# The minimum direct gap of SiO2 (P3_221) as a function of thickness of a film with (0001) faces

The question is which thickness of a film with (0001) faces gives SiO2 (P3_221) a minimum direct gap of 3.660 eV, within 0.010 eV. Runs at several settings with PBE in GPAW answer it. For reference, the available settings are 7.4, 11, 14.7 and 18.4 Å, and no others.

Starting at 18.4 Å, the calculation gives 3.741 eV. A value above the target at the outermost setting leaves settings on one side only. The next, 11 Å, yields 3.661 eV. That is close enough to the target of 3.660 eV, and the search stops here.